I looked for the biaxial strain in the (001) plane at which the mean nearest-neighbour distance of Cs2SnPbI6 (P4/m) hits 3.253 Å (tolerance 0.002 Å), using PBEsol in GPAW 26.7.0. Runs are only available at -3.6, -2.4, -1.2 and 0 %.

Starting at 0 %: 3.270 Å. The value is too high, and since stretching a crystal usually moves its atoms apart, the next run uses -1.2 %. It gives 3.254 Å. -1.2 % does it, with 3.254 Å against the target of 3.253 Å. Total: two runs.